Problem: at which biaxial strain in the (010) plane does the band gap of Ta2O5 (C2/c) reach 4.83 eV, to within 0.01 eV? We answer this with HSE06@PBE calculations in GPAW. The structures used here were not relaxed with the same method: they had been relaxed with r2SCAN beforehand. Keep in mind that calculations are available only at 0, +0.75, +1.5 and +2.25 %, so the answer has to be one of these settings.

A first run at +2.25 % gives 4.76 eV. A value that is too low at an extreme setting leaves only one direction open. Accordingly, +0.75 % was examined next, and it gave 4.92 eV. Fitting a straight line to the last two results suggests +1.59 %. Rounding to the nearest available setting, we run +1.5 % and get 4.83 eV. That is close enough to the target of 4.83 eV, and the search ends after three runs.